For SrSe (rock salt), the shear strain between [001] and [110] is varied until the band gap is within 0.008 eV of 1.859 eV. The runs use PBEsol in VASP 6.6.1. No runs can be made at settings other than 0, +2.25, +4.5 and +6.75 %.

A first run at 0 % yields 2.024 eV.

The first run used the setting at one end of the range. Its value was too high. Only settings on one side are left, so +4.5 % is next. It gives 1.920 eV.

From a straight line through the two latest points, the target lies at about +7.1 %. At +6.75 %, the nearest setting, the result is 1.862 eV.

The value falls inside the tolerance, which ends the search.